Search among crystals of space group C2 for a given density

One candidate at a time, PBE calculations in the unnamed plane-wave code give the density of 13 crystals of space group C2, until one reaches 7.415 g/cm³ within 0.300 g/cm³.

The mean atomic mass of each candidate is already known:

```json
[
  {"candidate": "GaIn15O24", "mean atomic mass (u)": 54.4},
  {"candidate": "B4N3", "mean atomic mass (u)": 12.2},
  {"candidate": "CuOs", "mean atomic mass (u)": 126.9},
  {"candidate": "Zn2Cd3O5", "mean atomic mass (u)": 54.8},
  {"candidate": "BeCdS4", "mean atomic mass (u)": 41.6},
  {"candidate": "SiGe", "mean atomic mass (u)": 50.4},
  {"candidate": "CuSb2", "mean atomic mass (u)": 102.4},
  {"candidate": "Hg2O", "mean atomic mass (u)": 139.1},
  {"candidate": "Be2S3", "mean atomic mass (u)": 22.8},
  {"candidate": "P", "mean atomic mass (u)": 31.0},
  {"candidate": "ZrSi3O8", "mean atomic mass (u)": 25.3},
  {"candidate": "Pd2Bi2Te", "mean atomic mass (u)": 151.7},
  {"candidate": "Si3Sn4", "mean atomic mass (u)": 79.9}
]
```

Earlier results for crystals of space group C2 show that those with a higher mean atomic mass mostly have a higher density, which guides the choice. BeCdS4 comes first and gives 3.319 g/cm³. Since the value falls short of the target, Si3Sn4 follows, with a higher mean atomic mass (79.9 u) and a result of 5.165 g/cm³. A linear estimate from the last two results gives a mean atomic mass of about 126.6 u. The closest remaining candidate, CuOs at 126.9 u, yields 15.763 g/cm³. A straight line through the last two points meets the target at a mean atomic mass of about 89.9 u, so CuSb2 (102.4 u) is next. It gives 7.301 g/cm³. This crystal satisfies the target within tolerance and is the one sought.